The aim is to find, among 17 crystals that contain tellurium, a crystal whose maximum zone-centre phonon frequency without LO shift is 686 cm⁻¹ to within 20 cm⁻¹. Candidates are calculated one after another using PET-OMat-S in UPET 0.3.1. The table below lists the volume per atom of each candidate, taken from previous calculations.

\begin{tabular}{lrr}
\hline
candidate & structure & volume per atom (Å³) \\
\hline
NdMo6Te8 & R-3 & 25.4 \\
Pb5TeS4 & I4/m & 28.8 \\
InTe & rock salt & 31.1 \\
ZrPdTe4 & P-3m1 & 28.5 \\
ZnCdTe2 & R3m & 32.9 \\
Ba2MgTeO6 & Fm-3m & 14.0 \\
BeCdTeSe & P3m1 & 26.2 \\
Ti4TeSe2S5 & Cm & 21.6 \\
SrHfSb2Te2 & P4mm & 29.1 \\
CdCuAgSiTe4 & I-4 & 30.5 \\
CrTeO6 & P4mm & 13.4 \\
In3AgAs2Te2 & P-4m2 & 32.2 \\
AlAgTe2 & P-42\_1m & 26.2 \\
Mn3RuTe8 & R-3 & 21.7 \\
Cd3PbTe2Se2 & R3m & 27.8 \\
Zn2Hg2TeS3 & P3m1 & 25.5 \\
Sn2Pb3Te4Se & R3m & 33.3 \\
\hline
\end{tabular}

Earlier results for crystals that contain tellurium show that those with a larger volume per atom mostly have a lower maximum zone-centre phonon frequency without LO shift. This relation guides the choice of the next candidate.

Calculation begins with Ti4TeSe2S5, which gives 346 cm⁻¹. The value lies below the target. Moving to a smaller volume per atom, the next choice is CrTeO6 (volume per atom: 13.4 Å³), with the result 1003 cm⁻¹. Being too high, the last result points to a larger volume per atom. Ba2MgTeO6, with 14.0 Å³, is calculated next and gives 677 cm⁻¹. This candidate satisfies the target within the tolerance, which completes the search after three runs.